### Among films that contain antimony, a crystal with the wanted ionisation energy

Out of 9 films that contain antimony, we want the one with an ionisation energy of 5.128 eV within 0.030 eV. The ionisation energy comes from HSE06 calculations in VASP 6.6.1, done candidate by candidate. Keep in mind that the geometries were taken from an r2SCAN relaxation done beforehand. From earlier calculations we already know the band gap of every candidate. Here they are:

| candidate | crystal structure | film | band gap (eV) |
|---|---|---|---|
| In3Sb2As(010) | Imm2 | 13.5 Å | 0.91 |
| Al4GaSb5(100) | Imm2 | 4.4 Å | 2.04 |
| Al3Ga2Sb5(100) | Imm2 | 6.5 Å | 0.61 |
| Al3Ga2Sb4P(11-20) | R3m | 8.5 Å | 1.39 |
| GaHgSbTe(11-20) | R3m | 4.4 Å | 1.84 |
| GaSb(110) | zinc blende | 10.8 Å | 1.14 |
| CdSiSbN(11-20) | P3m1 | 9.8 Å | 1.43 |
| NaSbO3(11-20) | R-3 | 8.0 Å | 3.63 |
| YPtSb(110) | half-Heusler | 13.8 Å | 0.20 |

For films that contain antimony, earlier results show an ionisation energy that is mostly higher where the band gap is larger. We let this guide which candidate to try. We begin with GaHgSbTe(11-20) and obtain 5.470 eV. To bring the value down we choose a smaller band gap: CdSiSbN(11-20) has 1.43 eV and gives 5.136 eV. That is within the tolerance, so this is the crystal we were looking for.